We search 14 crystals that contain zinc for a band gap of 1.9 eV, with a tolerance of 0.1 eV. Candidates are calculated one by one using LAK in VASP. These calculations start from structures relaxed with r2SCAN. The mean atomic mass of every candidate is already known and is listed below.

| candidate | mean atomic mass (u) |
|---|---|
| ZnCu2O4 (I4_1/a) | 36.64 |
| CaZn2O3 (P3m1) | 36.47 |
| ZnSiP2 (I-42d) | 38.85 |
| LiZnSb (P4/nmm) | 64.69 |
| ZnCl2 (Pna2_1) | 45.43 |
| ZnCu2GeSe4 (I-42m) | 72.62 |
| ZnCdO2 (P3m1) | 52.45 |
| Mg2ZnO3 (P6_3mc) | 27.00 |
| ZnSnN2 (Ima2) | 53.03 |
| MgZnO2 (R-3m) | 30.42 |
| ZnAlSbTe (R3m) | 85.43 |
| ZnSn2Pb3Se6 (P4mm) | 116.52 |
| Zn3Se2S (R3) | 64.36 |
| HgZnTe2 (R3m) | 130.29 |

For crystals that contain zinc, earlier results link a higher mean atomic mass to a smaller band gap in most cases. The choice of candidates follows this rule. The first candidate is ZnSn2Pb3Se6. Its band gap comes out as 0.4 eV. This is too low, so the next candidate has a lower mean atomic mass: ZnAlSbTe, with 85.43 u. It gives 1.9 eV. The result matches the target of 1.9 eV, so this is the crystal sought. The search ends after two runs.